The target for VAu4 (I4/m) is an in-plane stress of -2.23 GPa, within 0.20 GPa. The setting to find is the biaxial strain in the (110) plane, and SevenNet-l3i5 calculations in SevenNet are used for it. The choice is limited to -2.4, -1.2, +1.2 and +2.4 %. Settings in between can't be run.

A first run at -1.2 % comes out at -1.10 GPa. So far the result is too high. We know that more stretching needs more tensile stress. That points to -2.4 %, which gives -2.13 GPa. This meets the target, and we stop.